Which biaxial strain in the (0001) plane brings the density of Ta2C (CdI2 type) to its target value

Using SevenNet-0 in SevenNet, we searched for the biaxial strain in the (0001) plane that brings the density of Ta2C (CdI2 type) to 14.902 g/cm³, with a tolerance of 0.030 g/cm³. The set of settings we were able to run comprises -2, -1, 0, +1 and +2 % and nothing else.

The first run, at +2 %, gave 14.445 g/cm³. Since stretching a crystal usually lowers its density, and the value found so far was too low, the search shifted to +1 %, where the result was 14.597 g/cm³. A linear estimate from the latest two points places the target at roughly −1.0 %, and the run at the nearest setting, −1 %, returned 14.913 g/cm³. The result matches the target of 14.902 g/cm³ within the tolerance, and with three runs made the search was finished.